The question is which of 14 crystals of space group P4/mbm reaches a density of 5.81 g/cm³, with a tolerance of 0.30 g/cm³. Candidates are calculated individually with PBE in the unnamed plane-wave code.

For each candidate, the mean atomic mass is available in advance:

```
candidate  mean atomic mass (u)
Ba3O2                     88.80
Li                         6.94
Na4AlO                    22.49
Si3Br2                    48.81
Al3Ni2                    39.67
CaH3                      10.78
MoN2                      41.32
Ge                        72.63
Ta2Sn3                   143.61
YSiF3                     34.80
KTaS3                     63.25
Si2As                     43.70
B3F2                      14.09
CaLiF3                    20.80
```

Among crystals of space group P4/mbm, a higher mean atomic mass has mostly gone with a higher density in earlier results. The choice of candidates follows this trend. Ta2Sn3 is calculated first and gives 10.91 g/cm³. The value exceeds the target, so the search moves to a lower mean atomic mass. Ge, at 72.63 u, gives 5.75 g/cm³. This crystal is the one that was looked for, and the search ends here.